The task is set for HfSnO4 (I4_1/a). At which pressure does its mean nearest-neighbour distance come to 1.997 Å, within 0.001 Å? Calculations with MS2 in VASP are used to answer this. Available settings: 0, 4, 8 and 12 GPa. No other settings can be run.

The first run is made at 0 GPa. It gives 2.008 Å. The present value is too high. The side to search is set by a known relation: pressure usually brings the atoms closer together. Accordingly 4 GPa is used. It yields 2.002 Å.

By a linear estimate, about 7.3 GPa is needed. This is rounded to 8 GPa. There, 1.997 Å is obtained. The target of 1.997 Å is therefore reached within the tolerance. The search stops here.

A summary of every run is given in the following table, in the order of calculation.

\begin{tabular}{lr}
\hline
pressure (GPa) & mean nearest-neighbour distance (Å) \\
\hline
0 & 2.008 \\
4 & 2.002 \\
8 & 1.997 \\
\hline
\end{tabular}